CO2 (P6_222): vary pressure until the lattice parameter c is 4.609 Å (tolerance 0.002 Å). Calculated with AM05 using VASP. Runs are available only at 0, 3, 6, 9 and 12 GPa.

Run 1, at 0 GPa: 4.638 Å.

3 GPa was chosen next because pressure usually shortens the lattice parameters and the value so far is too high. It gives 4.627 Å.

A line through the last two results gives about 7.9 GPa. Nearest setting is 9 GPa, result 4.608 Å.

This is within the tolerance around the target of 4.609 Å, so the search ends here after three runs.